For ZnBeSe2 (R3m), the question was at which biaxial strain in the (0001) plane its phonon-limited hole mobility at 300 K would equal 124.2 cm²/(V s), to within 2.0 cm²/(V s). Runs with PBEsol in Quantum ESPRESSO were made to answer it. The mobility also draws on other calculations: HSE06 bands from VASP, and GGA electron–phonon couplings from Quantum ESPRESSO. Runs were possible at 0, +0.5, +1 and +1.5 % and at no intermediate or further settings.

The first run, at +1.5 %, gave 109.3 cm²/(V s). At the outermost setting the value was too low. This left the settings on one side only, and of these +0.5 % was taken next. It gave 133.5 cm²/(V s). Drawing a straight line through the last two results placed the target near +0.88 %. The closest setting available was +1 %, and it gave 123.3 cm²/(V s). That value was close enough to 124.2 cm²/(V s), and no further runs were made. In total the search took three runs.

The runs were recorded as follows, listed in the order of execution.

| strain (%) | hole mobility at 300 K (cm²/(V s)) |
|---|---|
| 1.5 | 109.3 |
| 0.5 | 133.5 |
| 1 | 123.3 |